## Searching among point defects in crystals that contain molybdenum for a crystal with a chosen maximum gap near the Fermi level

Target for this search: a maximum gap near the Fermi level of 0.72 eV, within 0.02 eV, among 9 point defects in crystals that contain molybdenum. Candidates are calculated in turn with rev-vdW-DF2 in CP2K. Listed here is change in volume per atom for the candidates, as found in earlier calculations.

<table>
<tr><th>candidate</th><th>crystal structure</th><th>defect</th><th>change in volume (%)</th></tr>
<tr><td>WMoTe2Se2</td><td>P-6m2</td><td>Bi-doped, cell of 24 atoms</td><td>0.053</td></tr>
<tr><td>WMoTe4</td><td>P-3m1</td><td>4.17% P</td><td>-1.504</td></tr>
<tr><td>MoSeS</td><td>P6_3mc</td><td>P-doped, +1.5% biaxial strain in the (0001) plane, cell of 24 atoms</td><td>-1.440</td></tr>
<tr><td>Mo4TeSe3S4</td><td>Pm</td><td>25% Nb</td><td>1.157</td></tr>
<tr><td>WMoSe3S</td><td>P3m1</td><td>25% Bi</td><td>4.521</td></tr>
<tr><td>Mo4Se7S</td><td>R3m</td><td>As-doped, cell of 24 atoms</td><td>-1.489</td></tr>
<tr><td>MoS2</td><td>R3m</td><td>In-doped, cell of 36 atoms</td><td>2.203</td></tr>
<tr><td>MoTe2</td><td>P6_3/mmc</td><td>V-doped, +1% biaxial strain in the (0001) plane, cell of 24 atoms</td><td>-0.934</td></tr>
<tr><td>WMoS4</td><td>P-6m2</td><td>N-doped, −1% biaxial strain in the (0001) plane, cell of 24 atoms</td><td>-0.959</td></tr>
</table>

For point defects in crystals that contain molybdenum, earlier results indicate that maximum gap near the Fermi level is mostly larger where change in volume per atom is larger. The search uses this to pick candidates. The search begins with V-doped MoTe2, which gives 0.60 eV. Too low. Next is Bi-doped WMoTe2Se2, whose change in volume per atom of 0.053 % is larger, with a result of 0.21 eV. That is further from the target than before, so the change in volume per atom of Bi-doped WMoTe2Se2 did not predict it well. The search continues. Since the result is too low, WMoSe3S with 25% Bi is chosen next for its larger change in volume per atom of 4.521 %, and it gives 0.91 eV. Since the result is too high, In-doped MoS2 is chosen next for its smaller change in volume per atom of 2.203 %, and it gives 0.71 eV. Here the result is within the tolerance around the target 0.72 eV, so this is the crystal sought.